### Finding the pressure that gives CdS (wurtzite) a chosen shortest interatomic distance

At which pressure does the shortest interatomic distance of CdS (wurtzite) reach 2.564 Å, within 0.006 Å? Calculations with r2SCAN in the unnamed code answer this. The possible settings are -2, 0, 18, 30, 45 and 60 GPa. Values between them were not calculated.

The search starts at 0 GPa. This gives 2.545 Å.

So far the value was too low. The search moved to −2 GPa because pressure usually brings the atoms closer together. This run gave 2.575 Å. The search ended without a suitable setting. The settings −2 GPa and 0 GPa are neighbours, and the target lies between their results. Neither result is within the tolerance. The closest is −2 GPa, with 2.575 Å. Linear interpolation places the target of 2.564 Å at about −1.3 GPa.